The aim is to find the pressure for which SnBi2Sb2Te7 (P-3m1) has a mean nearest-neighbour distance of 3.0533 Å, with a tolerance of 0.0010 Å. Each run is a calculation with PBE+D3(BJ) in VASP. Keep in mind that runs exist for 0, 0.5, 1 and 1.5 GPa only.

A first calculation at 0.5 GPa yields 3.0667 Å. The value so far is too high. Since pressure usually brings the atoms closer together, the next run moves to 1 GPa, which gives 3.0596 Å. From a linear estimate based on the last two runs, the target should lie at about 1.44 GPa. Running at 1.5 GPa, the closest available setting, gives 3.0527 Å. The result lies within the tolerance, and no further runs are needed.